### Setting the density of MoB4 (Immm) by biaxial strain in the (001) plane

The target is a density of 5.41 g/cm³ for MoB4 (Immm), within 0.01 g/cm³. To find the biaxial strain in the (001) plane that gives it, runs with PBEsol in VASP were made. Calculations can only be run at -1, 0, +1 and +2 %.

Starting at 0 %, the calculation yields 5.51 g/cm³. So far the value is too high. Since stretching a crystal usually lowers its density, the next setting lies on the side that corrects this, and +1 % gives 5.41 g/cm³. With this, the search is complete after two runs.